Finding the pressure that gives Rb5AgTe3 (P-62m) the wanted density

I want to find the pressure at which Rb5AgTe3 (P-62m) has a density of 3.98 g/cm³, to within 0.06 g/cm³. The runs use PBEsol in the unnamed code. For reference, the settings that can be run are 0, 1, 2 and 4 GPa. Values in between cannot be computed directly.

The first run, at 0 GPa, gives 3.58 g/cm³.

So far the result is too low. It is known that pressure raises the density. That points to 1 GPa as the next setting, and it gives 3.94 g/cm³.

The result is within the tolerance, so no further runs are needed. The search took two runs in total.